At what thickness of a film with (100) faces does NbSiAs (P4/nmm) reach a surface energy of 2.183 J/m², to within 0.005 J/m²? Calculations with PBEsol in VASP 6.6.1 can settle this. Only the following settings are available for the runs: 5.2, 6.9, 8.7 and 10.4 Å.

I started at 8.7 Å, which gives 2.100 J/m². Too low, but a single run doesn't show the trend. A second run at 10.4 Å gives 2.091 J/m². That step went the wrong way, so the next run is on the other side, at 6.9 Å. It gives 2.117 J/m². Moving on in the same direction, to 5.2 Å, gives 2.185 J/m². The result is within the tolerance around the target, which ends the search after four runs.